Sought: the biaxial strain in the (0001) plane at which ScAlO3 (R3c) has a strain normal to the plane of -0.7 %, within 0.1 %. Calculations with PET-MAD-S 1.6 in UPET 0.3.1. The available settings are limited to -1.6, -0.8, +0.8 and +1.6 %.

First run at +1.6 % gives -1.1 %. Current value: too low. Because a crystal that is stretched in a plane usually gets thinner across it, the search moves to +0.8 % and obtains -0.5 %. The available settings cannot reach -0.7 % within tolerance. It falls between the results for the neighbours +0.8 % and +1.6 %, of which +0.8 % is nearer at -0.5 %. Linear interpolation suggests a setting of about +1.07 %.